### Screening films that contain germanium for a target value of the band gap

From 10 films that contain germanium, a crystal is to be identified whose band gap is 0.6 eV, within 0.1 eV. The band gap is obtained one candidate at a time from r2SCAN calculations in the unnamed code. The values of mean nearest-neighbour distance from earlier calculations are collected in the following table.

```
candidate         crystal structure                     film  mean nearest-neighbour distance (Å)
MgAg2GeTe4(100)               I-42m                   15.8 Å                                 2.66
BaAlGeF(101)                 P4/nmm                    3.9 Å                                 2.52
Th3LuSi2Ge2(010)                  –  12 Å, Lu at the surface                                 2.85
Zr2TaGe2(101)                P4/mbm                    9.9 Å                                 2.66
Pd2SiGe(010)                 Pmc2_1                   18.8 Å                                 2.45
ThGe2(100)                     Cmmm                    4.0 Å                                 2.71
GeO2(001)                    rutile                    8.7 Å                                 1.81
GeSn5C4(11-20)                  R3m                    3.7 Å                                 2.11
MgSc2GeO6(010)               P2_1/c                    5.3 Å                                 1.89
HfGeO4(100)                    Cmmm                    6.6 Å                                 1.88
```

Among films that contain germanium, the band gap has in earlier results mostly fallen as the mean nearest-neighbour distance rises, and the search is guided accordingly. The first candidate is Zr2TaGe2(101), whose band gap comes out as 0.0 eV. Since the value is too low, a candidate with a smaller mean nearest-neighbour distance is chosen, namely Pd2SiGe(010) (2.45 Å). The calculation gives 0.0 eV. The result lies below the target. The next choice is therefore GeSn5C4(11-20), whose mean nearest-neighbour distance of 2.11 Å is smaller. Its result is 0.9 eV. The search therefore ends without a match. On the evidence of the results so far and the rule that guided the search, the wanted crystal should have a mean nearest-neighbour distance between 2.11 Å and 2.45 Å, yet none of the untried candidates falls within that interval. The closest value obtained was that of GeSn5C4(11-20), at 0.9 eV.